The question is which of 13 crystals of space group Cmmm that contain oxygen has a minimum direct gap of 2.5 eV, within 0.1 eV. I calculated candidates one at a time using TPSS in VASP. Structure relaxation was done earlier with PBEsol, and I kept those structures here.

The table below lists the mean atomic mass of each candidate, which was already known.

\begin{tabular}{lr}
\hline
candidate & mean atomic mass (u) \\
\hline
NbSbO4 & 46.44 \\
VInO4 & 38.29 \\
TaBiO4 & 75.65 \\
SnTeO4 & 51.72 \\
GeTeO4 & 44.04 \\
SiTeO4 & 36.61 \\
W2MoO9 & 50.64 \\
GeSnO4 & 42.56 \\
Ba2SrHf3O9 & 69.45 \\
NaLiTa2O6 & 48.78 \\
KLiTa2O6 & 50.39 \\
Ba2SrZr3O9 & 52.00 \\
SnSiO4 & 35.13 \\
\hline
\end{tabular}

I chose the next candidate using a trend from earlier results for crystals of space group Cmmm that contain oxygen: where the mean atomic mass is higher, the minimum direct gap is mostly larger as well.

The first candidate is SnSiO4, and its minimum direct gap comes out as 2.3 eV. Too low. I moved to SiTeO4, whose mean atomic mass is higher at 36.61 u, and got 0.8 eV. SiTeO4 broke the rule of thumb, moving away from the target, so mean atomic mass is only a rough guide. The search continued. Since the result is below the target, I picked Ba2SrZr3O9, with a higher mean atomic mass of 52.00 u. Its result is 3.6 eV. Drawing a straight line through the last two results points to a mean atomic mass near 45.95 u. I ran NbSbO4, with 46.44 u, and got 0.5 eV. By a straight line through the two latest results, the target lies near a mean atomic mass of 50.03 u. So next is KLiTa2O6, at 50.39 u: 2.5 eV. This crystal is the match, and the search is finished after five runs.